For Cd5Se2S3 (R3m), where does the lattice parameter c hit 49.68 Å, to within 0.09 Å, as we vary the pressure? We find out with PBEsol in VASP. Now, runs can be done at 0, 2, 4 and 8 GPa, but not at any other setting.

The first run is at 0 GPa, and it comes out at 51.46 Å. The value so far is too high, and since pressure usually shortens the lattice parameters, the next setting to try is 4 GPa, which gives 50.45 Å. Drawing a straight line through the last two points puts the target near 7.0 GPa, so we go to 8 GPa, the closest available setting, and get 49.65 Å. That is within the tolerance of the target, so the search stops here.